Tuning the change in volume per atom of ZnGeO2 (C2/m) through the pressure

Calculations with rev-vdW-DF2 in VASP are used to find the pressure at which ZnGeO2 (C2/m) has a change in volume per atom of -6.390 %, to within 0.200 %. The choice is limited to 1.5, 3, 4.5 and 6 GPa, because runs were possible only at these settings.

At 3 GPa, the first calculation gives -3.583 %. Because the value is too high and one run gives no direction, a second calculation is done at 1.5 GPa. The result is -1.946 %. A straight line through the last two runs reaches the target at about 5.6 GPa. The nearest available setting is 6 GPa, which gives -6.282 %. The result lies close enough to -6.390 % to count as a match, and the search stopped here.